For YSc5N6 (P2/m), the share of Sc replaced by Al giving a mean nearest-neighbour distance of 2.0308 Å within 0.0020 Å is located with PET-MAD-S 1.6+D3(BJ) calculations in UPET. The accessible settings are limited to 0, 20, 60, 80 and 100 %.

A first run at 80 % gives 2.0349 Å.

The value is too high. Since a single run gives no direction, a second run follows at 20 %, giving 2.1698 Å.

The step was in the wrong direction. A run at 100 %, on the opposite side, gives 2.0261 Å.

The target of 2.0308 Å falls between the results for 80 % and 100 %, two adjacent settings, and no available setting reaches it within tolerance. The closest run is 80 %, giving 2.0349 Å. Straight-line interpolation puts the target at roughly 89 %.